## Adjusting the strain normal to the plane of In2Ag8AuSb (Amm2) by varying the biaxial strain in the (001) plane

In this example we ask at which biaxial strain in the (001) plane the strain normal to the plane of In2Ag8AuSb (Amm2) reaches -1.77 %, within 0.20 %. We answer the question with calculations using MACE-MPA-0 in MACE 0.3.16. Only the settings -1.6, -0.8, +0.8 and +1.6 % are available for the calculations.

To begin with, we try +0.8 %, and the result is -0.95 %.

The current value is too high. From physics we expect the following: a crystal that is stretched in a plane usually gets thinner across it. Following this, we continue with +1.6 % and obtain -1.80 %.

The value agrees with the target of -1.77 % within the tolerance, which concludes the search after two runs.